Target: a band gap of 3.124 eV for Hg3AsSe4I (single layer), within 0.004 eV. The setting varied is biaxial strain in its plane, and each run uses GLLB-SC in GPAW. The geometries used were relaxed with PBEsol in advance. The choice of setting is confined to 0, +0.5, +1 and +2 %.

First run: 3.138 eV at 0 %. The first run used a setting at one end of the available range, and its value was too high. Only settings on one side therefore remain, and the next is +0.5 %, which gives 3.122 eV. The result is close enough to the target, and no further runs are needed.